The aim is to locate the strain along [010] under uniaxial stress for which W4MoC5 (Cm) has a density of 14.69 g/cm³, accurate to 0.01 g/cm³, and GPAW 26.7.0 calculations at the PBEsol level serve this purpose. Calculations are available only at -3, -2, -1 and 0 %, so the answer has to be drawn from these settings.

At 0 %, the initial calculation yields 14.43 g/cm³.
The result so far was too low, and since stretching a crystal usually lowers its density, the next run used −2 %, which gave 14.60 g/cm³.
Linear estimation from the two most recent results places the target near −3.1 %. The closest setting on offer is −3 %, where the result is 14.69 g/cm³.
Since this meets the target of 14.69 g/cm³ within the tolerance, the search ended here, having required three runs in all.

All of the runs mentioned in this section appear in the table below, listed in the order they were performed.

| strain (%) | density (g/cm³) |
|---|---|
| 0 | 14.43 |
| −2 | 14.60 |
| −3 | 14.69 |